Target: a mean nearest-neighbour distance of 2.399 Å for Al2AsP (R3m), with a tolerance of 0.002 Å. The setting to vary is the biaxial strain in the (0001) plane, and the calculations use PET-OMat-S in UPET. We can only run the calculations at -2.4, -1.2, 0, +1.2 and +2.4 %.

At 0 %, the first result is 2.410 Å. Our value is too high, and stretching a crystal usually moves its atoms apart. The search therefore moves to −1.2 %, where we get 2.400 Å. That is within the tolerance, and the search ends after two runs.